This section determines the share of Mg replaced by Cd that brings the formation energy of Mg3As2 (Pn-3m) to -0.371 eV/atom within 0.030 eV/atom. The calculations use PET-OMat-S in UPET. Our calculations admit no settings other than 0, 16.7, 50, 83.3 and 100 %.

We start the search at 83.3 %, which gives -0.015 eV/atom. Too high a value and only one run leave the direction open. A second calculation at 100 % returns 0.065 eV/atom. The last two runs, joined by a straight line, point to roughly 9 %. We choose 16.7 %, the nearest available setting, and find -0.365 eV/atom. This meets the target -0.371 eV/atom within the tolerance and ends the search after three runs.